Among 11 crystals of space group P6_3/mmc, one with a formation energy of -0.5510 eV/atom (tolerance 0.0800 eV/atom) is wanted. Candidates are calculated singly with SevenNet-0+D3(BJ) in SevenNet 0.13.0.

Previous calculations provide the mean nearest-neighbour distance of every candidate, as listed below.

```
candidate  mean nearest-neighbour distance (Å)
InCuO2                                    1.93
InSe                                      2.66
InTe                                      2.83
NaTaO2                                    2.19
KTaO2                                     2.28
LiTaO2                                    2.12
MoS2                                      2.40
WSe2                                      2.54
InS                                       2.53
BiF3                                      2.34
TiO2                                      1.81
```

Among crystals of space group P6_3/mmc, a larger mean nearest-neighbour distance has mostly gone with a higher formation energy in earlier results. The search uses this to pick candidates.

1. The first candidate is NaTaO2, with a formation energy of -2.3175 eV/atom.
2. Too low. The next candidate, InTe, has a larger mean nearest-neighbour distance of 2.83 Å and gives -0.2746 eV/atom.
3. A straight line through the two latest results suggests a mean nearest-neighbour distance of about 2.74 Å. The next run is for InSe, at 2.66 Å, and gives -0.5026 eV/atom.

The search therefore ends here, with this crystal as the one sought.